Determining the strain along [001] under uniaxial stress needed for a given volume per atom of HfTiSi4 (Amm2)

The task is to find the strain along [001] under uniaxial stress at which HfTiSi4 (Amm2) has a volume per atom of 14.985 Å³, allowing a deviation of 0.007 Å³. To do so, we perform calculations with PET-MAD-S 1.6 in UPET 0.3.1. It should be kept in mind that runs are possible at -1.5, -1, -0.5 and 0 % and at no other settings.

We begin at 0 % and obtain 15.125 Å³. The current value is too high. From physics we expect the following: stretching a crystal usually gives it more volume. Following this, we continue with -1 % and obtain 15.033 Å³.

If we draw a straight line through the last two runs, it meets the target at roughly -1.52 %. We therefore take the nearest available setting, -1.5 %, and obtain 14.986 Å³. This is within the tolerance of the target, so the search ends here after three runs.